I looked for the biaxial strain in the (001) plane that gives Al2Ni3 (P4/mmm) a density of 6.642 g/cm³, allowing 0.006 g/cm³ either way. The calculations use PBEsol in the unnamed plane-wave code. The available runs cover 0, +0.75, +1.5 and +2.25 % and nothing in between.

I start at +2.25 % and get 6.559 g/cm³. At this point the value was too low, and it is known that stretching a crystal usually lowers its density. Following that, I tried +0.75 %, which gave 6.641 g/cm³. This result meets the target within the tolerance, and two runs were enough.